At which share of C replaced by B does the lattice parameter a of C (R-3m) reach 2.456 Å, within 0.003 Å? We answer this with LDA calculations in GPAW. Runs are only possible at the settings 0, 3.12, 6.25 and 12.5 %.

The first run, at 6.25 %, gives 2.468 Å. The result lies above the target. To find the direction, a second run at 12.5 % follows, giving 2.497 Å.

A straight line through the last two runs reaches the target at about 3.7 %. The nearest available setting is 3.12 %, which gives 2.456 Å. This meets the target of 2.456 Å within tolerance, and the search ends after three runs in total.